# Search over pressure for a chosen volume per atom of Al2Ni2CuRu (P-4m2)

This section looks for the pressure that gives Al2Ni2CuRu (P-4m2) a volume per atom of 14.715 Å³, within 0.080 Å³. All runs use PBE in SIESTA. Calculations are available only at 0, 5, 10 and 20 GPa.

At 0 GPa, the first run gives 15.251 Å³. A result that is too high calls for a change of setting. The change is chosen because pressure lowers the volume per atom. 10 GPa is taken next. It yields 14.283 Å³. By a straight line through the last two results, the target lies at about 5.5 GPa. Of the available settings, 5 GPa is nearest. It yields 14.734 Å³. This is within the tolerance. The search ends here.